Among 8 films that contain selenium, we look for one that reaches an electron affinity of 4.4 eV, within 0.1 eV, calculating each candidate with r2SCAN+D3(BJ) in VASP. Before these calculations, the crystal structures were relaxed with r2SCAN.

The table below lists the band gap of every candidate, taken from earlier calculations.

| candidate | crystal structure | film | band gap (eV) |
|---|---|---|---|
| Zn3TeSeS(100) | Imm2 | 8.1 Å | 2.014 |
| ZnHgSeS(11-20) | R3m | 8.1 Å | 1.549 |
| Cd3Se2S(100) | I-4m2 | 8.6 Å | 1.831 |
| Mg3HgSe2S2(11-20) | P3m1 | 8.3 Å | 2.446 |
| MgHgSe2(11-20) | R3m | 8.6 Å | 1.753 |
| SnSeS(110) | Imma | 10.6 Å | 0.853 |
| BiSeI(010) | Pnma | 4.2 Å | 2.374 |
| Zn2TeSe(11-20) | P3m1 | 6.3 Å | 2.570 |

Among films that contain selenium, a larger band gap mostly goes with a smaller electron affinity, as earlier results show. The search uses this to choose its candidates.

The first candidate, BiSeI(010), gives 4.0 eV.

A smaller band gap should raise the value, so we try Zn3TeSeS(100) (2.014 eV) and find 3.5 eV.

Here the rule of thumb fails: Zn3TeSeS(100) moves away from the target, which shows that the band gap is only part of the picture. A smaller band gap should raise the value, so we try SnSeS(110) (0.853 eV) and find 5.2 eV.

The last two points, on a straight line, place the target near a band gap of 1.399 eV. We choose ZnHgSeS(11-20), whose band gap of 1.549 eV comes closest, and obtain 4.4 eV.

This crystal is therefore the one the search looks for.